**Determination of the share of S replaced by Te that yields a prescribed lattice parameter c in MgCdS2 (P3m1)**

At which share of S replaced by Te does the lattice parameter c of MgCdS2 (P3m1) come to 6.59 Å, within 0.04 Å? This is determined below with PET-MAD-S 1.6+D3(BJ) in UPET. The settings considered here are restricted to 0, 16.7, 50, 83.3 and 100 %.

The first run, at 83.3 %, yields 7.32 Å. As the value lies above the target and one run alone does not indicate the trend, 50 % is tried next, giving 7.01 Å.

From a straight line through the two most recent results, the target is expected at about 5 %. The run is made at 0 %, the nearest available setting, and gives 6.59 Å. With 6.59 Å at 0 %, the target is met within the tolerance.